# Crystals of space group P-4m2 with a chosen Young's modulus

Search among 11 crystals of space group P-4m2 for a Young's modulus of 460.62 GPa, within 20.00 GPa. Each Young's modulus is calculated separately, with PET-MAD-S 1.6 in UPET. We start from known values. Earlier calculations give the following mean nearest-neighbour distance for the candidates:

| candidate | mean nearest-neighbour distance (Å) |
|---|---|
| Zr2GaSb3 | 2.92 |
| SiGeSn2 | 2.63 |
| InAlN2 | 1.97 |
| AlBN2 | 1.69 |
| MgHgSe2 | 2.61 |
| B2PN | 1.74 |
| Nb6AlGa | 2.66 |
| Hf2CuAuSi4 | 2.61 |
| Ti2CuAuSi4 | 2.57 |
| SiGe2Pb | 2.52 |
| Zr2CuAuSi4 | 2.62 |

In crystals of space group P-4m2, the Young's modulus is mostly lower where the mean nearest-neighbour distance is larger. Earlier results show this, and we use it to choose. First candidate: Zr2CuAuSi4, giving 189.41 GPa. The last result is too low. So a crystal with a smaller mean nearest-neighbour distance is next: B2PN, with 1.74 Å. It gives 438.98 GPa. The result is below the target. So the next pick is AlBN2, with a smaller mean nearest-neighbour distance of 1.69 Å. It gives 462.31 GPa. The result is within the tolerance. The search ends with this crystal.